The lattice parameter c of TaMo2SnS8 (P-6m2) is to be brought to 23.935 Å, within 0.090 Å, by adjusting the share of S replaced by Se. Each run is a PBE+D3(BJ) calculation in the unnamed code. Runs can be performed only at 0, 37.5, 50, 75 and 100 %.

A first run at 37.5 % gives 24.808 Å. This is too high, and a single run cannot show which way to move, so a second run is made at 0 %. It gives 23.913 Å. That result lies within the tolerance, and the search is complete.